For PbO (P4/nmm), which biaxial strain in the (001) plane brings the band gap to 2.83 eV, within 0.01 eV? Each trial is a PBE0@PBE calculation in GPAW. The crystal structures were relaxed beforehand with rev-vdW-DF2, a different method from the one used here. The available settings are 0, +0.75, +1.5 and +2.25 %. There are no runs at any other setting.

The first calculation, at +0.75 %, yields 2.77 eV.

Too low, and one run alone gives no direction. At +2.25 % the result is 2.89 eV.

On a straight line through the last two results, the target sits at about +1.50 %. At +1.5 %, the nearest setting, we get 2.83 eV.

Inside the tolerance. The search finishes after three runs.